The share of Cl replaced by I at which the band gap of KCl (rock salt) attains 4.81 eV, within 0.03 eV, was located by means of r2SCAN calculations in VASP. Runs are available at 0, 25, 50, 75 and 100 % and at no other settings.

At 100 %, the initial run gave a value of 4.58 eV. The result at the limiting setting was too low, which left a single direction open for the search. The value obtained with 50 % was 4.90 eV.

A straight line through the last two points reaches the target at about 64 %. The nearest available setting is 75 %, which gave 4.74 eV. Although the target of 4.81 eV is bracketed by the results for 50 % and 75 %, two neighbouring settings, neither lies within the tolerance, so the search stops without a match. The closest result is 4.74 eV, obtained with 75 %. Interpolating linearly, the target would be reached at roughly 64 %.

A complete record of these runs, given in the order in which they were performed, appears in the table below.

| share replaced (%) | band gap (eV) |
|---|---|
| 100 | 4.58 |
| 50 | 4.90 |
| 75 | 4.74 |